## The share of In replaced by Al required for a given formation energy of GaIn3O6 (R3)

The question considered here is at which share of In replaced by Al the formation energy of GaIn3O6 (R3) reaches -1.66 eV/atom, to within 0.06 eV/atom. It is answered by calculations with PBEsol in the unnamed code. It should be understood that results can be obtained solely at 0, 33.3, 66.7 and 100 %.

The search begins at 100 %, where the value obtained is -2.80 eV/atom. The first run used a setting at one end of the available range, and its result was too low. Only settings on one side therefore remain, and the next run uses 66.7 %, which gives -2.40 eV/atom. On a linear estimate from the preceding two runs, the target should be met near 5 %. The next run is at 0 %, the nearest setting available, and gives -1.68 eV/atom. This value lies within the tolerance, so no further runs are needed.